Picking a crystal by lattice parameter a among crystals of the NiAs type

In this exercise, the lattice parameter a of 9 crystals of the NiAs type is calculated one at a time with optB88-vdW in SIESTA until one comes within 0.06 Å of 4.21 Å.

The following table gives the mean atomic mass, which is known in advance for all candidates:

| candidate | mean atomic mass (u) |
|---|---|
| NaSb | 72.38 |
| ZnSe | 72.18 |
| KS | 35.58 |
| ScS | 38.51 |
| ZrN | 52.62 |
| ScSe | 61.96 |
| NbN | 53.46 |
| MoN | 54.98 |
| PbTe | 167.40 |

Among crystals of the NiAs type, earlier results show that a higher mean atomic mass mostly goes with a larger lattice parameter a. We use this to choose the next candidate.

The first candidate is KS, with a lattice parameter a of 3.78 Å. Too low. A higher mean atomic mass is needed, so ScSe (61.96 u) is next, giving 3.82 Å. That is too low, so the next candidate should have a higher mean atomic mass: NaSb, with 72.38 u. It gives 4.88 Å. Drawing a straight line through the last two results gives a mean atomic mass of about 65.79 u. The closest remaining candidate is ZnSe, at 72.18 u, which gives 3.85 Å. After four runs, the search stops without a match. The results so far and the rule behind the search say that the wanted crystal should have a mean atomic mass between 72.18 u and 72.38 u. None of the untried candidates falls in that range. The closest result was that of ZnSe, with 3.85 Å.